At which pressure does the band gap of ZnH6C2 (P2_1/c) reach 5.358 eV, to within 0.030 eV? Calculations with HSE06+D3 in VASP 6.6.1 answer this. Runs are possible only at 0, 2, 4 and 8 GPa.

The first run, at 0 GPa, gives 5.605 eV.

The first run used the setting at one end of the range, and its value was too high. Only settings on one side remain, so 4 GPa is next. It gives 5.181 eV.

On a linear estimate the target lies at about 2.3 GPa. The nearest setting that can be used is 2 GPa. It gives 5.358 eV.

This is close enough, and the search ends.